This page follows a search among 12 films that contain oxygen for an electron affinity of 1.561 eV, within 0.100 eV. Each candidate gets its own revPBE+D3(BJ) calculation in CP2K 2026.2. The crystal structures used here are relaxed beforehand with PBEsol. For each candidate, we already know the band gap from previous calculations. The table collects these values.

```
candidate        crystal structure    film  band gap (eV)
InGaZnO4(11-20)                R3m   6.6 Å          1.726
Al2O3(0001)                   R-3c  13.0 Å          5.065
In2O3(0001)                   R-3c  12.1 Å          1.372
LaLuCO(11-20)                  R3m   5.3 Å          0.231
MgSiO3(100)                   C2/m  20.7 Å          3.243
MgZnO2(010)                 Pmc2_1  16.8 Å          1.744
MgSnO3(0001)                   R-3   4.7 Å          3.201
MgO(11-20)                wurtzite   9.9 Å          3.108
GeTe2O6(010)                P2_1/c  13.8 Å          2.529
SiO2(10-10)                 P3_221  11.4 Å          2.650
La2AlGaO6(100)                I4/m  10.8 Å          3.412
SiGeO4(100)                 Pmn2_1   4.2 Å          0.235
```

Earlier results for films that contain oxygen suggest a rule of thumb. If the band gap is larger, the electron affinity is mostly smaller, and this steers the search.

First comes InGaZnO4(11-20), with a result of 4.497 eV. Too high, so we pick Al2O3(0001), with a larger band gap of 5.065 eV, and get 1.527 eV. This is the crystal we look for, and no further candidates are needed.